Using VASP and PBEsol, we sought the share of P replaced by As at which the lattice parameter a of NbP (I4_1md) comes to 3.363 Å, with a tolerance of 0.006 Å. The calculations are limited to 0, 25, 50, 75 and 100 %.

The first run, at 75 %, gives 3.411 Å. That is too high, and one run does not show which way to go, so a second run follows at 25 %. It gives 3.350 Å. With the target between the values at 25 % and 75 %, a run at 50 % follows, giving 3.381 Å. The target of 3.363 Å falls between the results for 25 % and 50 %, two adjacent settings, and neither result is within tolerance. So no setting fits. The closest is 25 % (3.350 Å), and a straight line between the two meets the target at roughly 35 %.

Every run, listed in the order it was made:

```
share replaced (%)  a (Å)
75                  3.411
25                  3.350
50                  3.381
```